## Strain along [0001] under uniaxial stress needed for a chosen minimum direct gap in CdZnS2 (P3m1)

Target: a minimum direct gap of 1.448 eV for CdZnS2 (P3m1), within 0.006 eV. Setting: strain along [0001] under uniaxial stress. Method: PBEsol in GPAW. The available settings are limited to -3.6, -2.4, -1.2 and 0 %.

First up is 0 %, giving 1.317 eV. Run one used an extreme setting, and its value was too low. That leaves settings on one side only, and −2.4 % comes next, giving 1.410 eV.

By a linear estimate from the last two points, the target sits at about −3.4 %. The run at −3.6 %, the closest available, gives 1.444 eV. Close enough to 1.448 eV, so no further runs are needed.

All of the runs above appear in the following table, in order of execution.

```json
[
  {"strain (%)": 0, "minimum direct gap (eV)": 1.317},
  {"strain (%)": -2.4, "minimum direct gap (eV)": 1.410},
  {"strain (%)": -3.6, "minimum direct gap (eV)": 1.444}
]
```